# Selecting from crystals with the Heusler structure by maximum zone-centre phonon frequency without LO shift

Our task is to find, among 11 crystals with the Heusler structure, a crystal whose maximum zone-centre phonon frequency without LO shift is 147 cm⁻¹, within 9 cm⁻¹. Each candidate is calculated in turn with PET-OMAD-S, using UPET.

Each candidate's mean atomic mass is already available. The table below collects these values.

```
candidate  mean atomic mass (u)
LiTiAg2                    67.6
ZrGaNi2                    69.6
LiPd2As                    73.7
TiInCu2                    72.4
LiCdAg2                    83.8
TiGaCu2                    61.2
AlGaCo2                    53.6
TiGaNi2                    58.7
SrTlHg2                   173.3
YPd2Pb                    127.2
HfGaNi2                    91.4
```

For crystals with the Heusler structure, earlier results suggest that mean atomic mass and maximum zone-centre phonon frequency without LO shift mostly move in opposite directions. A candidate with a higher mean atomic mass is therefore likely to have a lower maximum zone-centre phonon frequency without LO shift, and we choose accordingly.

Our first candidate, ZrGaNi2, has a maximum zone-centre phonon frequency without LO shift of 222 cm⁻¹.

The result is above the target. We therefore try HfGaNi2, with a higher mean atomic mass of 91.4 u, and obtain 193 cm⁻¹.

The last two results, joined by a straight line, reach the target at a mean atomic mass of roughly 126.0 u. YPd2Pb, with 127.2 u, is the nearest candidate left, and its result is 150 cm⁻¹.

This is our crystal: YPd2Pb gives 150 cm⁻¹, which meets the target of 147 cm⁻¹. The search took three runs.